The task is to find the strain along [100] under uniaxial stress at which Ge7Sn (Amm2) has a transverse strain of 0.543 %, to within 0.050 %. Calculations with PBEsol, run in GPAW, are used for this. For this question, the available settings are -2, -1, +1 and +2 % only.

Starting at +1 %, the calculation gives -0.236 %. Result so far: too low. Physical basis for the next step: a crystal that is stretched in one direction usually shrinks across it. Next setting: -2 %, giving 0.531 %. The target is reached within the tolerance after two runs, and the search ends here.